Which of 15 crystals that contain tin has an elastic constant C12 of 65 GPa, within 5 GPa? We answer this by calculating the elastic constant C12 of one candidate after another with PBE in the unnamed plane-wave code. The mean nearest-neighbour distance of each candidate is known from earlier calculations and is listed below.

| candidate | structure | mean nearest-neighbour distance (Å) |
|---|---|---|
| GeSnO4 | I4_1/a | 1.852 |
| SnPb2Te2Se | P-3m1 | 3.163 |
| SnO2 | rutile | 2.089 |
| BaSnSeO2 | P4/mmm | 2.447 |
| CuAuSnBi | P3m1 | 2.739 |
| Ti2SnPb3O9 | P4mm | 2.035 |
| BaSnO3 | cubic perovskite | 2.261 |
| Ni2AuSn | P4/mmm | 2.707 |
| MgCdSn2O6 | R3 | 2.091 |
| SiGe4Sn3 | P-43m | 2.555 |
| VNi2Sn | Heusler | 2.620 |
| AgPtSn2 | P-3m1 | 2.786 |
| GeSn2N4 | I-42d | 1.931 |
| Ni2AgSn | Heusler | 2.682 |
| SnSO | P2_13 | 2.313 |

Earlier results for crystals that contain tin link a larger mean nearest-neighbour distance to a lower elastic constant C12 in most cases, and the candidates are chosen accordingly.

For SnPb2Te2Se, the first candidate, the elastic constant C12 comes out as 20 GPa.

This is below the target, so a crystal with a smaller mean nearest-neighbour distance is next: CuAuSnBi, with 2.739 Å. It gives 66 GPa.

This matches the target of 65 GPa, so the search ends with this crystal.